Picking a crystal from cadmium-doped crystals that contain arsenic by its substitution energy

Which of 11 cadmium-doped crystals that contain arsenic had a substitution energy of 0.52 eV, within 0.03 eV? To find out, we calculated the substitution energy of one candidate at a time, using MACE-MPA-0 in MACE.

The change in volume per atom of each candidate was already known from earlier calculations. We listed these values in the table below.

| candidate | crystal structure | defect | change in volume (%) |
|---|---|---|---|
| Al3GaSbAs2P | Pm | Cd-doped, cell of 32 atoms | 1.39 |
| Ti2GaAs3 | P-6m2 | Cd-doped, cell of 24 atoms | 1.39 |
| GaInAsP | P3m1 | Cd-doped, cell of 32 atoms | −0.12 |
| Al3In2AsP4 | Imm2 | Cd-doped, cell of 30 atoms | 0.11 |
| ZnSiAs2 | I-42d | Cd-doped, cell of 32 atoms | 1.42 |
| AlAs | zinc blende | Cd-doped, cell of 54 atoms | 1.28 |
| Al2In3Sb4As | Cm | Cd-doped, cell of 30 atoms | −0.07 |
| Ga2SbAs | P3m1 | Cd-doped, cell of 36 atoms | 0.91 |
| AlInBAs3 | P3m1 | Cd-doped, cell of 24 atoms | −0.41 |
| AlTlAsP | R3m | Cd-doped, cell of 32 atoms | −0.39 |
| AlIn3As4 | P-43m | Cd-doped, cell of 32 atoms | 1.70 |

From earlier results we knew that, for cadmium-doped crystals that contain arsenic, the substitution energy mostly rose with the change in volume per atom. So when we needed a higher substitution energy, we looked at candidates with a larger change in volume per atom.

We started with Cd-doped Ga2SbAs. Its substitution energy was 0.17 eV.

This was too low, so next we chose a crystal with a larger change in volume per atom: Cd-doped AlIn3As4, whose change in volume per atom is 1.70 %. It gave 0.53 eV.

Its result fell within the tolerance of the target, and we ended the search after two runs.